The question addressed was at which share of Ge replaced by Si the formation energy of TiCoGe (P31m) attains −0.782 eV/atom, within 0.010 eV/atom. It was answered by PBE calculations performed with GPAW 26.7.0. Only the settings 0, 33.3, 66.7 and 100 % can be used for the runs.

At 0 %, a value of −0.592 eV/atom was obtained in the first run. A value above the target was obtained in the first run, which used a setting at one end of the range. The search is therefore continued on the one remaining side, with 33.3 %. The result is −0.653 eV/atom.

Although the change was in the right direction, it was insufficient. A run at 66.7 %, further on, yielded −0.727 eV/atom. Drawing a straight line through the last two points yields about 92 % for the target. The next run was therefore performed at 100 %, giving −0.784 eV/atom. The tolerance is met, and the search is concluded with four runs in total.